The aim is to identify which of 9 crystals of three elements has a band gap of 1.83 eV, to within 0.20 eV. The band gap is calculated with WC in GPAW 26.7.0, one candidate at a time. The calculations were performed on crystal structures that had first been relaxed with r2SCAN. The mean atomic mass of each candidate is already known and is listed in the following table.

```
candidate          mean atomic mass (u)
Rb2SnBr6 (Fm-3m)                  85.45
NbGaO4 (C2/m)                     37.77
HfMoN2 (C2/m)                     75.61
NaAgS (I4/mmm)                    54.31
Mg3Hf2O7 (Cmc2_1)                 45.16
SrGa2H2 (P-3m1)                   45.82
Si3GeO8 (Pmmm)                    23.74
Ge3SnS8 (C2)                      49.42
NaZn2Ge2 (I4/mmm)                 59.80
```

Among crystals of three elements, a higher mean atomic mass has generally been found to accompany a smaller band gap in earlier results. The selection of candidates is guided accordingly. For HfMoN2, the first crystal considered, the band gap comes out as 0.00 eV. The result is below the target, which points to a crystal with a lower mean atomic mass. For NaAgS, with a mean atomic mass of 54.31 u, the value obtained is 1.81 eV. With this result, the crystal sought has been found, the target of 1.83 eV having been met after two runs.